Searching crystals that contain oxygen for a wanted effective hole mass

Here the search runs over crystals, not settings: 11 crystals that contain oxygen, each calculated in turn with r2SCAN+rVV10 in VASP 6.6.1, until one has an effective hole mass of 1.615 mₑ within 0.090 mₑ.

Earlier calculations give the band gap of each candidate:

```
candidate                  band gap (eV)
SnPb2O4 (P1)                        2.29
PbTeO3 (P2_1/m)                     2.61
Sn3PbO4 (Cm)                        1.62
Mg2TiSiO6 (R3)                      3.87
NiH2O2 (P-3m1)                      2.54
HfPbO3 (cubic perovskite)           2.90
SrMgO2 (P4/mmm)                     2.53
WMo3O8 (Pmm2)                       0.61
CaCdC2O6 (R-3)                      4.24
H4CN2O (P-42_1m)                    5.53
HfSi2GeO8 (Pmm2)                    3.85
```

Earlier results for crystals that contain oxygen show that those with a larger band gap mostly have a larger effective hole mass. We use this to guide the choice.

Starting with HfPbO3, we get an effective hole mass of 0.492 mₑ.

Too low. We pick a crystal with a larger band gap, CaCdC2O6 (4.24 eV), and get 2.005 mₑ.

From the last two results, a linear estimate gives a band gap of about 3.89 eV. We take Mg2TiSiO6, the nearest remaining crystal at 3.87 eV, and get 1.607 mₑ.

That is close enough to the target of 1.615 mₑ, so this crystal is the answer.